Target: volume per atom of Zn3CdTe3Se (P3m1) equal to 27.12 Å³, within 0.10 Å³. The pressure needed is found from PBEsol calculations in the unnamed plane-wave code. No settings other than 0, 1.5, 3 and 4.5 GPa can be run.

The search begins at 0 GPa, which gives 27.97 Å³. The value so far is too high. Since pressure lowers the volume per atom, the next setting was taken on the side this indicates: 3 GPa, which gave 26.50 Å³. The last two runs, joined by a straight line, put the target near 1.7 GPa. At 1.5 GPa, the nearest available setting, 27.18 Å³ is obtained. The result lies within the tolerance of the target, so the search was ended after three runs.